The aim is to find the pressure at which the lattice parameter a of Pd4SiGe3 (P2_1/m) reaches 5.649 Å, within 0.005 Å. Calculations with r2SCAN in the unnamed code are used to answer this. Runs can be performed at 0, 3, 6, 9 and 12 GPa, and at no settings in between.

We start at 3 GPa, where the calculation yields 5.706 Å.

At this point the result is too high. It is known that pressure usually shortens the lattice parameters. This points the search toward 9 GPa, where the value is 5.652 Å. Since this falls within the tolerance, the search is finished.